Target: a surface energy of 0.47 J/m² ± 0.06 J/m², among 14 films with (101) faces. Each surface energy is calculated individually with PBE in VASP. Known values of mean nearest-neighbour distance from earlier calculations are collected here for all candidates.

| candidate | crystal structure | film | mean nearest-neighbour distance (Å) |
|---|---|---|---|
| CoPt(101) | P4/mmm | 6.5 Å | 2.601 |
| Co2B(101) | I4/mcm | 6.5 Å | 2.039 |
| PdPt(101) | P4/mmm | 4.6 Å | 2.714 |
| CrSb2(101) | I4/mcm | 10.8 Å | 2.753 |
| SrCa(101) | P4/mmm | 13.4 Å | 3.975 |
| In2Ag(101) | I4/mcm | 11.2 Å | 2.923 |
| BaMn2P2(101) | I4/mmm | 3.6 Å | 2.430 |
| La2InNi2(101) | P4/mbm | 3.5 Å | 2.632 |
| LaRu2P2(101) | I4/mmm | 3.8 Å | 2.425 |
| InTe(101) | I4/mcm | 11.1 Å | 2.905 |
| PdPb2(101) | I4/mcm | 9.1 Å | 2.883 |
| Ni2Pd(101) | I4/mmm | 10.3 Å | 2.462 |
| CuO(101) | P4_2/mmc | 7.7 Å | 1.882 |
| SrCo2As2(101) | I4/mmm | 7.4 Å | 2.454 |

Among films with (101) faces, a larger mean nearest-neighbour distance has mostly gone with a lower surface energy in earlier results. The search uses this to pick candidates.

The first candidate is CoPt(101), with a surface energy of 1.68 J/m².

Too high. The next candidate, In2Ag(101), has a larger mean nearest-neighbour distance of 2.923 Å and gives 0.44 J/m².

This crystal meets the target of 0.47 J/m² within tolerance, so the search stops.